# Selecting from crystals of three elements a crystal with a required band gap

The question in this section is which of 9 crystals of three elements has a band gap of 0.68 eV, to within 0.04 eV. The band gap was calculated one candidate at a time with PBEsol in GPAW. The table below lists the formation energy of each candidate, taken from earlier calculations.

| candidate | formation energy (eV/atom) |
|---|---|
| CaMoS4 (I4_1/a) | -0.8761 |
| ZrVN2 (R-3m) | -1.4842 |
| Ca2MgF6 (Immm) | -3.7279 |
| WTeO6 (P4/mbm) | -1.5270 |
| AlTlBi2 (P4/mmm) | 0.1683 |
| ZrPCl (P-4m2) | -0.9227 |
| Nb3Al3C4 (P3m1) | 0.0876 |
| Cs2ReCl6 (Fm-3m) | -1.4148 |
| Mn2AlCu (Pmmm) | 0.0296 |

For crystals of three elements, earlier results suggest that a higher formation energy usually goes with a smaller band gap. This trend helped to decide which candidate to try next.

The search started with Nb3Al3C4, giving a band gap of 0.00 eV. The result falls short of the target, so Mn2AlCu was chosen for its lower formation energy (0.0296 eV/atom). It gives 0.00 eV. Since the result is too low, I moved to CaMoS4, whose formation energy is lower at -0.8761 eV/atom, and this gives 0.39 eV. A linear estimate based on the last two results suggests a formation energy of about -1.5496 eV/atom. Of the remaining crystals, WTeO6 (-1.5270 eV/atom) lies nearest to this, and its result is 0.67 eV. This lies close enough to the target of 0.68 eV, so the search ended with this crystal after four runs.